We want the pressure at which CoRh (R-3m) has a volume per atom of 12.96 Å³, give or take 0.01 Å³. To find it we run MACE-MPA-0 calculations with MACE. Now, runs can be done at 0, 1.5, 3 and 4.5 GPa, but not at any other setting.

Our opening run at 1.5 GPa yields 12.87 Å³. What we have so far is too low. Physics helps here: pressure lowers the volume per atom. Following that, the next setting is 0 GPa, and it gives 12.96 Å³. That result is within the tolerance, and the search ends.